Searching among crystals that contain molybdenum for a given density

Calculations with PBE, carried out in ABINIT 10.8.3 for one candidate after another, are used to find which of 12 crystals that contain molybdenum has a density of 9.49 g/cm³ within 0.40 g/cm³.

Each candidate's mean atomic mass is known beforehand and appears in the table below.

```
candidate   structure  mean atomic mass (u)
Al3Mo          I4/mmm                  44.2
Na2ZrMoO6          R3                  32.9
TaNbMo           P3m1                 123.3
AgMo             R-3m                 101.9
IrMo3            Pmm2                 120.0
AlCu2Mo         F-43m                  62.5
NaLiZrMoO6         R3                  31.3
MoC         rock salt                  54.0
WMo              Cmmm                 139.9
WMo         CsCl type                 139.9
NbMo2            Fmmm                  94.9
RuMo          WC type                  98.5
```

Earlier results for crystals that contain molybdenum show that those with a higher mean atomic mass mostly have a higher density. This trend guides the choice of candidates.

A first calculation, for WMo (CsCl type), yields a density of 14.55 g/cm³. Being too high, the value points to a lower mean atomic mass. Accordingly, NbMo2 (94.9 u) is calculated next, giving 9.56 g/cm³. With this result inside the tolerance, the search among the crystals stops here.